### What biaxial strain in the (11-20) plane gives Mg3ZnO4 (P3m1) the effective hole mass we want?

We want the biaxial strain in the (11-20) plane at which Mg3ZnO4 (P3m1) has an effective hole mass of 0.999 mₑ, to within 0.003 mₑ, and we find it with PBEsol calculations in GPAW. Results can be obtained for -3, -1.5, 0, +1.5 and +3 % and nothing in between.

The first run, at 0 %, gives 1.008 mₑ.

That lies above the target. To see which way to go, a second run is made at -3 %, and it gives 1.081 mₑ.

The last step made things worse, so the search turns back to +1.5 % on the other side. There the result is 1.006 mₑ.

That step went the right way but not far enough, so the next run is at +3 %, further on. It gives 0.998 mₑ.

That is within the tolerance, so the search ends here after four runs.